### A search of crystals that contain tungsten for a specified elastic constant C44

The aim is to find which of 17 crystals that contain tungsten has an elastic constant C44 of 69 GPa within 5 GPa. Calculations with PET-OMAD-S in UPET treat the candidates one after the other.

The table below gives the formation energy of every candidate from earlier calculations.

```
candidate	formation energy (eV/atom)
Ta2WN3 (P-62m)	-1.0972
VW3Si7Ge (I4mm)	-0.4149
NbAl7Rh3W (P312)	-0.3966
TiW4 (R-3m)	-0.0862
RuWMo2 (Heusler)	0.1711
WMoSi2Ge2 (P4mm)	-0.3096
Ti3WN4 (P-3m1)	-1.3777
Zr3WN4 (P-6m2)	-1.4981
WSiGe (I4mm)	-0.2173
TaNb2WP4 (R3m)	-0.4490
ZrW2MoN4 (P3m1)	-0.7176
Nb3Al2W3 (R32)	-0.1022
TaNbW2 (F-43m)	-0.0502
TaVWC3 (P3m1)	-0.3342
V2RuW (Heusler)	-0.2148
TaW7 (Pm-3)	0.1107
TaWMo2Si8 (I-4m2)	-0.5251
```

The choice of candidates follows a trend seen in earlier results for crystals that contain tungsten. In these, a higher formation energy usually comes with a lower elastic constant C44.

The first candidate is Ta2WN3, whose elastic constant C44 comes out at 189 GPa. Since the result is too high, the next candidate has a higher formation energy. TaNbW2 (-0.0502 eV/atom) gives 66 GPa. The crystal thus meets the target of 69 GPa, and no further candidate is needed.